We want the mean nearest-neighbour distance of GaN (rock salt) to be 2.5056 Å, give or take 0.0200 Å. The setting we change is the share of N replaced by P. Each run is an r2SCAN calculation in the unnamed code. The calculations can be done at 0, 25, 50, 75 and 100 %. No other settings are available.

We start at 0 %. The result is 2.1085 Å. The first run sat at one end of the settings, and the value was too low. There is nowhere to go but the other way. So the next run uses 50 %, which gives 2.3649 Å. Draw a straight line through the last two results. It hits the target near 77 %. We run at 75 %, the closest setting we have, and get 2.4722 Å. The last step helped but did not reach the target. We go further, to 100 %. It gives 2.5592 Å. Here the search ends without a match. Between the neighbouring settings 75 % and 100 %, the results bracket 2.5056 Å. Neither is close enough. The closer one is 75 %, at 2.4722 Å. A straight-line estimate puts the target at roughly 85 %.

Below is a list of every run just described, kept in the order they were carried out.

| share replaced (%) | mean nearest-neighbour distance (Å) |
|---|---|
| 0 | 2.1085 |
| 50 | 2.3649 |
| 75 | 2.4722 |
| 100 | 2.5592 |